## The maximum zone-centre phonon frequency without LO shift of crystals of three elements and the search for a target value

Goal: a maximum zone-centre phonon frequency without LO shift of 364 cm⁻¹ ± 8 cm⁻¹ among 13 crystals of three elements. Candidates are calculated one by one (PBE+D3(BJ), the unnamed code). Candidates with their known mean atomic mass:

\begin{tabular}{lrr}
\hline
candidate & structure & mean atomic mass (u) \\
\hline
LiBiO2 & P-6m2 & 61.98 \\
SrIF & P4/nmm & 77.84 \\
Ca2BrCl3 & P3m1 & 44.40 \\
W2SeS3 & Pmm2 & 90.47 \\
MgCdI4 & C2/m & 107.39 \\
BiPTe2 & P3m1 & 123.79 \\
CaCdI4 & P2/m & 110.01 \\
Re2Se3S & P-6m2 & 106.90 \\
Zn3In2S6 & P3m1 & 56.19 \\
TiNbS4 & P-6m2 & 44.84 \\
Hf3Se2S4 & P-3m1 & 91.29 \\
W4SeS7 & P3m1 & 86.56 \\
WMoS4 & P-3m1 & 68.01 \\
\hline
\end{tabular}

Earlier results for crystals of three elements show that those with a higher mean atomic mass mostly have a lower maximum zone-centre phonon frequency without LO shift. This guides the choice.

The first run, for CaCdI4, gives 203 cm⁻¹. Below the target, so a lower mean atomic mass is needed: LiBiO2, at 61.98 u, gives 362 cm⁻¹. This crystal is therefore the answer, found after two runs.